I look for the biaxial strain in the (0001) plane that gives ZrSnO3 (R3m) a density of 5.90 g/cm³, within 0.01 g/cm³. Method: PBEsol, run in the unnamed plane-wave code. The available settings are -1, -0.5, 0, +0.5 and +1 %, and nothing in between.

I start at 0 %. It gives 5.93 g/cm³. I need to correct a value that is too high. Given that stretching a crystal usually lowers its density, the setting to try is +1 %. It yields 5.88 g/cm³.

A straight line through the last two runs reaches the target at about +0.60 %. The nearest setting available is +0.5 %, which gives 5.90 g/cm³. That meets the target of 5.90 g/cm³, and I end the search.